Biaxial strain in the (001) plane required for a target minimum direct gap in BeGa2O4 (P2_1/m)

For BeGa2O4 (P2_1/m), the biaxial strain in the (001) plane giving a minimum direct gap of 2.4 eV, within 0.1 eV, is located through PBE+D3(BJ) calculations in VASP 6.6.1. Crystal structures were relaxed beforehand with PBE. The available settings are limited to 0, +1.2, +2.4 and +3.6 %. No other values can be run.

The search begins at +2.4 %, with a result of 2.6 eV. This is too high, and one run does not show which direction lowers it. A second run at +1.2 % gives 2.7 eV.

Wrong direction. A run at +3.6 %, on the other side, gives 2.4 eV. This is close enough to 2.4 eV. The search is complete.

For reference, the runs described above are tabulated below in chronological order.

| strain (%) | minimum direct gap (eV) |
|---|---|
| 2.4 | 2.6 |
| 1.2 | 2.7 |
| 3.6 | 2.4 |